SnSeS (single layer): setting the lattice parameter a by share of Sn replaced by Ge

The question is which share of Sn replaced by Ge brings the lattice parameter a of SnSeS (single layer) to 3.542 Å, within 0.010 Å. Calculations with PBE in GPAW 26.7.0 answer it. The available settings are 0, 25, 50, 75 and 100 %. No others can be run.

The search starts at 75 %. The result is 3.602 Å. The value is too high, and one run gives no direction. So the next run is at 50 %. It gives 3.663 Å. Fitting a straight line to the last two points puts the target at about 100 %. The run at 100 %, the nearest option, gives 3.539 Å. The result lies within the tolerance. No further runs are needed.